## Films that contain oxygen: finding a match for a target work function

We're looking among 13 films that contain oxygen for one with a work function of 2.9 eV, to within 0.1 eV. We work through them one by one, using PBEsol in the unnamed code.

Let's start from what we have: the mean nearest-neighbour distance of every candidate, known from earlier calculations.

| candidate | crystal structure | film | mean nearest-neighbour distance (Å) |
|---|---|---|---|
| RuO3(11-20) | P6_322 | 9.4 Å | 1.8095 |
| Rh2WO6(001) | P4_2/mnm | 18.0 Å | 1.9258 |
| IrO2(110) | I4_1/amd | 4.1 Å | 1.9093 |
| NaMoSO(11-20) | R3m | 4.6 Å | 2.1439 |
| ScWO4(010) | Cmmm | 6.9 Å | 1.9665 |
| CaRuO3(100) | Pnma | 11.1 Å | 2.0095 |
| Mg3Zn2O5(100) | C2/m | 17.3 Å | 2.0334 |
| HfVO4(001) | P2_1 | 14.9 Å | 1.9590 |
| AuO(110) | P2_1/c | 10.9 Å | 2.0011 |
| Nb4O5(001) | P4_2/nmc | 9.6 Å | 2.0458 |
| TiNbO4(100) | Cmmm | 13.2 Å | 1.9063 |
| LaInO(100) | P4/nmm | 6.1 Å | 2.5258 |
| GaCuO2(10-10) | R-3m | 6.9 Å | 1.8392 |

So to pick the next candidate, we lean on what earlier results show for films that contain oxygen: those with a larger mean nearest-neighbour distance mostly have a smaller work function.

We start with GaCuO2(10-10), and its work function comes out at 5.7 eV. Too high. Next is NaMoSO(11-20), whose mean nearest-neighbour distance is larger at 2.1439 Å, and it gives 2.9 eV. So the search stops here: this crystal is the one, found after two runs.